Screening of films with (110) faces for a chosen ionisation energy

Which of 9 films with (110) faces has an ionisation energy of 7.00 eV, within 0.10 eV? To answer this, the ionisation energy was calculated for one candidate at a time with PBE in CP2K.

The mean nearest-neighbour distance of each candidate, known from earlier calculations, is listed in the following table.

```
candidate     crystal structure                    film  mean nearest-neighbour distance (Å)
TiSnS4(110)                Imma                   5.1 Å                                 2.38
BP(110)             zinc blende                  19.2 Å                                 1.95
LiCuCl2(110)                  –  7 Å, Cu at the surface                                 2.33
BaS(110)              rock salt                  11.2 Å                                 3.13
Ta2O5(110)                 Cmmm                  11.0 Å                                 1.90
SiO2(110)                rutile                   9.0 Å                                 1.75
LiCl(110)                     –  7 Å, Li at the surface                                 2.37
Ge2N2O(110)                   –   9 Å, N at the surface                                 1.79
SrTe(110)             rock salt                  18.7 Å                                 3.29
```

For films with (110) faces, earlier results indicate that the ionisation energy is mostly lower where the mean nearest-neighbour distance is larger. This relation was used to choose candidates.

1. The search opens with BP(110), whose ionisation energy comes out at 5.58 eV.
2. Below target. Next is SiO2(110), chosen for its smaller mean nearest-neighbour distance (1.75 Å), with the result 7.87 eV.
3. A straight line through the last two results puts the target at a mean nearest-neighbour distance of about 1.83 Å. Of the remaining candidates, Ge2N2O(110) comes nearest (1.79 Å) and gives 6.85 eV.

At the end of the search, no candidate matched. The results so far, combined with the rule that guided the selection, narrow the expected mean nearest-neighbour distance to values between 1.75 Å and 1.79 Å. No candidate left untried falls within these bounds. The closest result, 6.85 eV, was obtained for Ge2N2O(110) over three runs in total.